**Selection from crystals of four elements by volume per atom**

The search covers 13 crystals of four elements, with a target volume per atom of 34.15 Å³ and a tolerance of 0.70 Å³. The volume per atom of one candidate at a time is calculated with PET-OMAD-S in UPET.

Each candidate is listed below with its mean atomic mass, which is already known.

| candidate | mean atomic mass (u) |
|---|---|
| Ta3W2Si2C3 (R3m) | 100.3 |
| YScAlN3 (P2/c) | 33.8 |
| Lu4Sb2AsP (P2/m) | 131.2 |
| Sc3Al2InN6 (P-1) | 32.3 |
| BaSrZr2O6 (Amm2) | 50.3 |
| Ga2In3SbN6 (P3m1) | 57.5 |
| AgHgTeI (Pmma) | 140.7 |
| Mg2SiSnN4 (Pc) | 31.4 |
| AlGa7As6P2 (Cm) | 64.2 |
| AlGaIn2S6 (P-6m2) | 51.9 |
| NaInTeSe (C2/m) | 86.1 |
| Zn2InCuSe4 (I-42m) | 78.1 |
| AlInSbAs (Pmm2) | 84.6 |

In earlier results for crystals of four elements, the volume per atom is mostly larger when the mean atomic mass is higher. This relation is used to select the next candidate.

First, NaInTeSe is calculated. Its volume per atom is 27.53 Å³. Since the value falls short of the target, a crystal with a higher mean atomic mass is chosen next. This is Lu4Sb2AsP, at 131.2 u, which gives 24.11 Å³. For Lu4Sb2AsP, the result departed from the target, in contrast to the expected trend. This shows that the mean atomic mass alone does not decide the result. The search continues. Since the value falls short of the target, a crystal with a higher mean atomic mass is chosen next. This is AgHgTeI, at 140.7 u, which gives 33.89 Å³. The search ends here, since this crystal meets the target within the tolerance.